### Finding a crystal of the required maximum zone-centre phonon frequency without LO shift among crystals that contain yttrium

Which of these 9 crystals that contain yttrium comes to a maximum zone-centre phonon frequency without LO shift of 544.0 cm⁻¹ within 20.0 cm⁻¹? Candidates are taken one at a time, with LDA calculations in VASP 6.6.1. Values of mean nearest-neighbour distance already calculated for the candidates:

| candidate | structure | mean nearest-neighbour distance (Å) |
|---|---|---|
| YCd | CsCl type | 3.16 |
| YScGaN3 | Imm2 | 2.17 |
| YSc2AlN4 | P2/m | 2.20 |
| YInN2 | P3m1 | 2.17 |
| YScO3 | P3m1 | 2.14 |
| YTaO4 | I-4m2 | 2.00 |
| LaYO3 | P-3m1 | 2.32 |
| YInAg2S4 | I-4 | 2.47 |
| YScAlN3 | P3m1 | 2.19 |

Previous results suggest that, for crystals that contain yttrium, the maximum zone-centre phonon frequency without LO shift is mostly lower where the mean nearest-neighbour distance is larger. Candidates are picked with this in mind.

The first candidate is YScAlN3, and its maximum zone-centre phonon frequency without LO shift comes out as 671.8 cm⁻¹.

Since that is too high, YInAg2S4 is run next for its larger mean nearest-neighbour distance (2.47 Å). It gives 323.6 cm⁻¹.

Linear estimate from the last two results: a mean nearest-neighbour distance of about 2.29 Å. The closest remaining candidate is LaYO3, at 2.32 Å, which gives 552.5 cm⁻¹.

This is the crystal we were looking for, so the search stops here.